Finding the pressure that gives HgF2 (fluorite) the wanted volume per atom

Using MACE with MACE-MPA-0, I searched for the pressure at which the volume per atom of HgF2 (fluorite) comes to 14.761 Å³, within 0.040 Å³. For this check, the available settings are 0, 1.5, 3 and 6 GPa, so the answer has to come from one of those.

Run 1 at 0 GPa comes out at 15.195 Å³.

The value so far is too high. Since pressure lowers the volume per atom, the next run goes to 1.5 GPa, which gives 14.963 Å³.

Drawing a straight line through the last two results puts the target near 2.8 GPa. I ran the nearest setting, 3 GPa, and got 14.749 Å³.

This one is inside the tolerance, and the search ends with three runs.